### Ni4CuAg7Sn4 (Pm): finding the biaxial strain in the (010) plane that gives the wanted in-plane stress

At which biaxial strain in the (010) plane does the in-plane stress of Ni4CuAg7Sn4 (Pm) reach -1.2 GPa, within 0.2 GPa? I answered this with PBE calculations in VASP. The only settings available for runs are -2, -1, +1 and +2 %.

First run: +2 %, result 1.7 GPa. The result so far is too high. Since more stretching needs more tensile stress, I moved to -1 %, which gives -1.2 GPa. That is within the tolerance, so the search ends here.